This search went through 8 crystals of space group P4/mmm that contain oxygen to find one with an effective electron mass of 0.28 mₑ, within 0.01 mₑ, with the effective electron mass obtained for each candidate in turn from PBEsol calculations in Quantum ESPRESSO. The crystal structures had been relaxed beforehand with PBE.

For each candidate, the minimum direct gap was available from previous calculations. These values are listed here.

```
candidate  minimum direct gap (eV)
BaSrHf2O6                      3.9
ZrPbSeO2                       1.1
LaTi2AuO6                      1.6
LaYGa2O6                       3.1
Na6IBrO2                       1.9
Cs6IBrO2                       0.3
SrCaZr2O6                      3.6
K6IBrO2                        0.9
```

The choice of the next candidate followed earlier results for crystals of space group P4/mmm that contain oxygen, in which a larger minimum direct gap was mostly accompanied by a larger effective electron mass. The calculation for the first candidate, SrCaZr2O6, gave 0.50 mₑ. Because the last result was too high, ZrPbSeO2, with a smaller minimum direct gap of 1.1 eV, was calculated next and gave 0.14 mₑ. The last two results, joined by a straight line, suggested a minimum direct gap of about 2.1 eV. The next run was therefore for Na6IBrO2, at 1.9 eV, and gave 0.28 mₑ. This crystal met the requirement, and no further candidates were checked.